Among 16 crystals of space group P1, the search is for a crystal with a band gap of 2.95 eV, allowing 0.20 eV. Each candidate's band gap is computed in turn with r2SCAN in GPAW 26.7.0.

Earlier calculations provide the formation energy of each candidate, as listed below.

| candidate | formation energy (eV/atom) |
|---|---|
| AlTlCu2SeS3 | -0.620 |
| Zn4Hg5Te6S3 | -0.390 |
| Nb2AsP | -0.953 |
| Cs3P2Br4Cl5 | -1.351 |
| Mg2InCuSe4 | -0.967 |
| HfSi2GeO8 | -2.723 |
| MgZnSiGeN4 | -0.826 |
| Cd12TeSeS10 | -0.782 |
| La9Pd4Pt2 | -0.805 |
| Mg3ZnSi2Ge2O12 | -2.509 |
| Cu4SiGeS6 | -0.494 |
| AlIn5WO12 | -2.092 |
| SrCa3In2Pd4 | -0.755 |
| ZnAg2HgAs2S6 | -0.320 |
| MgZn2CdO4 | -1.771 |
| MgZnCd2Se4 | -0.942 |

The choice of candidates is guided by a trend seen in earlier results for crystals of space group P1, in which a higher formation energy is mostly accompanied by a smaller band gap.

For Mg2InCuSe4, the first crystal examined, the result is 0.32 eV. The last result lies below the target, which points to a crystal with a lower formation energy. AlIn5WO12, at -2.092 eV/atom, produces 2.92 eV. This crystal is therefore the one sought, and the search ends here.